### Crystals of the CsCl type screened by maximum zone-centre phonon frequency without LO shift

Which of 13 crystals of the CsCl type had a maximum zone-centre phonon frequency without LO shift of 101.1 cm⁻¹, to within 7.0 cm⁻¹, was determined by calculating one candidate at a time with r2SCAN in VASP.

For all candidates, the mean atomic mass had been known in advance:

| candidate | mean atomic mass (u) |
|---|---|
| GdCd | 134.8 |
| GaIr | 131.0 |
| AgRu | 104.5 |
| ScAg | 76.4 |
| MgTi | 36.1 |
| ScCu | 54.3 |
| ScAu | 121.0 |
| ZrPt | 143.2 |
| AlCo | 43.0 |
| GdAg | 132.6 |
| LuCd | 143.7 |
| AgW | 145.9 |
| AuW | 190.4 |

For crystals of the CsCl type, earlier results showed that the maximum zone-centre phonon frequency without LO shift was mostly lower where the mean atomic mass was higher. The search made use of this. Calculation began with AgRu, whose maximum zone-centre phonon frequency without LO shift came out at 221.3 cm⁻¹. The value lay above the target. AuW, with a higher mean atomic mass of 190.4 u, was calculated next and gave 94.6 cm⁻¹. The result matched the target of 101.1 cm⁻¹ within the tolerance, so this crystal was the one sought.